Memo: biaxial strain in the (001) plane needed to reach a target mean nearest-neighbour distance for Si7Sn (P-43m)

To find the biaxial strain in the (001) plane that brings the mean nearest-neighbour distance of Si7Sn (P-43m) to 2.4322 Å (within 0.0008 Å), a series of GFN1-xTB calculations was run in tblite 0.8.0. Runs are available only at -1, -0.5, 0, +0.5 and +1 %.

The first run, at 0 %, gives 2.4402 Å. Current result: too high. It is known that stretching a crystal usually moves its atoms apart. That points to -0.5 %, which gives 2.4362 Å. On a linear estimate the target lies at about -1.00 %. Running at the nearest available setting, -1 %, yields 2.4323 Å. This lies within tolerance of the target of 2.4322 Å, and the search ends after three runs.